At which share of Se replaced by S does the maximum atomic spin moment of NbCrSe4 (single layer) reach 2.96 μB, within 0.01 μB? This was determined with HSEsol calculations in VASP 6.6.1. All crystal structures were relaxed beforehand with PBEsol. Only the settings 0, 25, 50, 75 and 100 % were accessible in the calculations.

The first run, at 50 %, gives 2.94 μB.

A second run at 25 % is needed, since the first value lies below the target and says nothing about the direction. It returns 2.96 μB. Since this is within the tolerance, no further runs are needed, and the search is complete after two runs.